This section locates, by PBEsol calculations in SIESTA 5.4.2, the biaxial strain in the (001) plane for which the mean nearest-neighbour distance of Pd (fcc) equals 2.7213 Å within 0.0008 Å. Calculations are available only at 0, +0.75, +1.5 and +2.25 %.

The first run, at +0.75 %, gives 2.7268 Å. A single run leaves the direction open, and the value is above the target. We therefore calculate at +1.5 % as well and obtain 2.7214 Å. This result lies within the tolerance, which ends the search after two runs.